Matching a target elastic constant C44 among crystals that contain titanium

Among 15 crystals that contain titanium, one with an elastic constant C44 of 49 GPa, within 4 GPa, was sought. Candidates were calculated one after another with SevenNet-0+D3(BJ), using SevenNet.

Values of mean nearest-neighbour distance from earlier calculations were available for all candidates and are given below.

| candidate | mean nearest-neighbour distance (Å) |
|---|---|
| Sc4ZrTi2O12 (R-3) | 2.00 |
| TiPdGe (half-Heusler) | 2.55 |
| Zr2HfTiSe8 (I-42m) | 2.61 |
| TiSiO4 (I4_1md) | 1.79 |
| NaScTi2O6 (Fm-3m) | 2.07 |
| CdTiO3 (R3c) | 1.95 |
| Ba2TiPbO6 (Fm-3m) | 2.19 |
| Sc4Zr2TiO12 (R-3) | 2.05 |
| ZrTiSe2S2 (P3m1) | 2.53 |
| TiNiSn (half-Heusler) | 2.54 |
| Lu4Ti3O12 (R-3) | 2.00 |
| TiNiGe (half-Heusler) | 2.43 |
| Ti5SiN8 (F-43m) | 1.90 |
| MgTiO3 (R3c) | 1.90 |
| Mg2TiSiO6 (R3) | 1.86 |

Earlier results for crystals that contain titanium showed that those with a larger mean nearest-neighbour distance mostly had a lower elastic constant C44, and this guided the choice of candidates. The search began with Sc4ZrTi2O12, which gave 106 GPa. Too high. The search moved to a larger mean nearest-neighbour distance and chose TiNiGe, at 2.43 Å, which gave 32 GPa. To raise the value, Ba2TiPbO6 was calculated next, its mean nearest-neighbour distance being 2.19 Å and thus smaller. The result was 75 GPa. The search stopped at this point. Its guiding rule, applied to the results obtained so far, pointed to a mean nearest-neighbour distance between 2.19 Å and 2.43 Å. No untried candidate had a mean nearest-neighbour distance in that interval. The nearest value found was 32 GPa, for TiNiGe.